At which biaxial strain in the (001) plane does the minimum direct gap of La2Ti2O7 (Fd-3m) reach 3.18 eV, within 0.02 eV? Calculations with r2SCAN in VASP 6.6.1 answer this question. Calculations can only be run at 0, +1, +2 and +3 %.

With the first setting, +2 %, the value is 3.09 eV. The result falls short of the target. To find which way to move, a second run is made at +3 %, with 2.98 eV. According to a straight line through the last two runs, about +1.2 % should meet the target. The run at +1 %, the closest setting, gives 3.19 eV. With this, the search is complete after three runs.